Goal: a density of 7.22 g/cm³ ± 0.02 g/cm³ for BaSrZrHfO6 (P2/m), by varying the pressure. Calculations: SCAN, VASP 6.6.1. The available settings are 0, 2, 4, 6 and 8 GPa, and no others.

Start at 0 GPa, which gives 6.90 g/cm³. The current value is too low. As pressure raises the density, 2 GPa is the setting to try next. It gives 6.98 g/cm³. The last two runs, joined by a straight line, point to about 8.0 GPa. At 8 GPa, the closest available, the result is 7.21 g/cm³. This is within the tolerance of the target, so the search ends.